At what pressure does LiBr (rock salt) have a band gap of 5.224 eV, to within 0.100 eV? I find out with calculations in VASP, using PBEsol. I can only run calculations at the following settings: 0, 5, 10 and 15 GPa.

At 0 GPa the result is 4.992 eV. I began at an extreme setting, and the value came out too low. That leaves the settings on a single side, and of these I take 5 GPa next. The result is 5.514 eV. No available setting meets the target. The neighbouring settings 0 GPa and 5 GPa give results on either side of 5.224 eV, and neither is close enough. I report 0 GPa as the closest, with 4.992 eV, and estimate by linear interpolation that the target would be reached at about 2.2 GPa.